Target strain normal to the plane of Na2LiCo3O6 (C2/m): scan in biaxial strain in the (001) plane

For Na2LiCo3O6 (C2/m), the biaxial strain in the (001) plane is varied until the strain normal to the plane is within 0.300 % of −2.684 %. All runs use PBE in VASP. Runs exist for -3, -1.5, +1.5 and +3 % only. Other settings are not covered.

The search starts at −1.5 %, which gives 1.327 %.

Value so far: too high. Physically, a crystal that is stretched in a plane usually gets thinner across it. The search therefore moves to +3 %, with the result −2.562 %. This value meets the target within the tolerance, and the search is finished after two runs.